A target maximum zone-centre phonon frequency without LO shift among crystals with the cubic Laves structure

Which of 12 crystals with the cubic Laves structure has a maximum zone-centre phonon frequency without LO shift of 191.7 cm⁻¹, within 6.0 cm⁻¹? We compute the maximum zone-centre phonon frequency without LO shift one candidate at a time with SevenNet-0 in SevenNet. The table lists the volume per atom of each candidate, taken from earlier calculations.

```
candidate,volume per atom (Å³)
Au2Pb,22.276
MgAu2,19.726
MgZn2,16.862
ThNi2,16.294
ZrMn2,14.506
KSn2,32.659
KP2,19.139
ZrFe2,14.597
NaAu2,20.995
ZrCo2,13.846
GdCd2,24.804
Co2Mo,12.240
```

Among crystals with the cubic Laves structure, a larger volume per atom has mostly gone with a lower maximum zone-centre phonon frequency without LO shift in earlier results. The choice follows this. First up is Co2Mo: 396.5 cm⁻¹. Too high. Next is Au2Pb, with the larger volume per atom of 22.276 Å³, giving 147.7 cm⁻¹. By a straight line through the last two results, the target lies at a volume per atom of about 20.501 Å³. The closest remaining crystal, NaAu2 (20.995 Å³), gives 190.8 cm⁻¹. This lies close enough to the target of 191.7 cm⁻¹, which makes this crystal the answer.